**Finding the strain along [100] under uniaxial stress that gives ZrTi4N5 (I4/m) its target density**

We want the strain along [100] under uniaxial stress at which the density of ZrTi4N5 (I4/m) comes to 5.80 g/cm³, give or take 0.01 g/cm³. Calculations with PBE in VASP 6.6.1 should tell us. We can run the calculations at -2.4, -1.2, 0, +1.2 and +2.4 % and at no other settings.

At 0 %, the first result is 5.76 g/cm³. So far the result is too low. We know that stretching a crystal usually lowers its density, so that points to -2.4 % as the next setting. It gives 5.84 g/cm³. From the last two runs, a linear estimate lands at about -1.2 %. The closest setting we can use is -1.2 %. Result: 5.80 g/cm³. That is inside the tolerance, so the search stops here after three runs.